Crystals of space group P3m1 that contain arsenic: screening for a target bulk modulus

The task is to find which of 8 crystals of space group P3m1 that contain arsenic has a bulk modulus of 54.58 GPa, within 0.70 GPa. The bulk modulus is calculated for one candidate at a time with SevenNet-l3i5 in SevenNet. From previous calculations, the following values of the formation energy are known for the candidates.

| candidate | formation energy (eV/atom) |
|---|---|
| In3SbAsP | −0.16 |
| Al2InSb2As | −0.22 |
| Al3SbAsP | −0.39 |
| Al2Ga4As3P3 | −0.43 |
| Al3AsP2 | −0.60 |
| AlInAsP | −0.38 |
| Al3Ga3SbAs5 | −0.36 |
| In6As5P | −0.23 |

Previous results for crystals of space group P3m1 that contain arsenic point to an opposing tendency, namely that a higher formation energy mostly accompanies a lower bulk modulus. This informs the choice.

The first calculation, for Al2Ga4As3P3, yielded 66.55 GPa.

As the value is too high, the search moved to a higher formation energy, choosing In6As5P (−0.23 eV/atom). The calculation gave 49.66 GPa.

Too low. Following the rule of thumb, Al3Ga3SbAs5 was chosen next for its lower formation energy of −0.36 eV/atom, and it gave 58.75 GPa.

After three runs, no crystal meeting the condition has been found. The results and the search rule together place the formation energy of the wanted crystal between −0.36 eV/atom and −0.23 eV/atom, a range that no remaining candidate occupies. Nearest to the target of 54.58 GPa was Al3Ga3SbAs5, with 58.75 GPa.